Here the search is over 9 crystals of four elements for a Debye temperature of 389.5 K, allowing 6.0 K. The calculations are done one at a time with PET-OMat-S in UPET 0.3.1.

Here is the mean nearest-neighbour distance for each candidate, taken from earlier calculations:

| candidate | structure | mean nearest-neighbour distance (Å) |
|---|---|---|
| CsAlC2O6 | R-3 | 1.54 |
| Zr2Hf3CrN6 | P2/m | 2.21 |
| NaScNi4Si2 | P-6m2 | 2.44 |
| CoNi3Si2Ge2 | Pm | 2.31 |
| Al5GaSb3As3 | P3m1 | 2.55 |
| CoNi2Si2Ge | Pm | 2.35 |
| Al3BiSbP | P3m1 | 2.55 |
| ReW2S6O3 | Cmmm | 2.14 |
| AlGaIn2Sb4 | R3m | 2.74 |

In crystals of four elements, the mean nearest-neighbour distance and Debye temperature have tended to move in opposite directions in earlier results: a larger mean nearest-neighbour distance mostly means a lower Debye temperature. That guides the search.

Starting with Zr2Hf3CrN6, the calculated Debye temperature is 520.6 K. This is too high. Going to a larger mean nearest-neighbour distance leads to AlGaIn2Sb4, at 2.74 Å, which gives 211.2 K. A linear estimate based on the last two results points to a mean nearest-neighbour distance of around 2.43 Å. I took NaScNi4Si2, whose mean nearest-neighbour distance of 2.44 Å is closest, and got 385.9 K. That is within tolerance, so this crystal is the answer to the search.